For GaN (wurtzite), the question was at which strain along [0001] under uniaxial stress its electronic permittivity would equal 5.882, within 0.009. It was answered with PBEsol calculations run in VASP. No runs were possible at settings other than -2, -1, 0, +1 and +2 %.

The first run, at +2 %, gave 5.946. Because the first run had already used an extreme setting and its value was too high, the search could only move in one direction. The next run used +1 %, which gave 5.885. Since this lay within the tolerance, the search was complete.